## Selecting from crystals of space group Pnma by bulk modulus

Target: bulk modulus of 49.51 GPa ± 7.00 GPa among 12 crystals of space group Pnma. Candidates are calculated one by one with PBEsol in VASP 6.6.1. Earlier calculations give the volume per atom of each candidate:

```
candidate,volume per atom (Å³)
HfPtSi,15.7
HfTaSi,17.2
LiMgP,17.9
HfFeSi,14.1
AlInTe2,30.4
SrH2,14.3
LiScO2,11.5
PbCl2,25.5
HfNiSi,14.2
NbPtSi,15.0
LaLuSe3,26.4
ZrSi,17.3
```

In earlier results for crystals of space group Pnma, volume per atom and bulk modulus mostly move in opposite directions: a larger volume per atom goes with a lower bulk modulus. The next candidate is chosen on that basis.

HfNiSi is calculated first and gives 186.56 GPa. Too high, so a crystal with a larger volume per atom is next: PbCl2 (volume per atom 25.5 Å³). It gives 28.83 GPa. Too low, so a crystal with a smaller volume per atom is next: ZrSi (volume per atom 17.3 Å³). It gives 151.98 GPa. To bring the value down, LiMgP is chosen for its larger volume per atom (17.9 Å³). Result: 53.98 GPa. This crystal is the one that was looked for, and the search ends.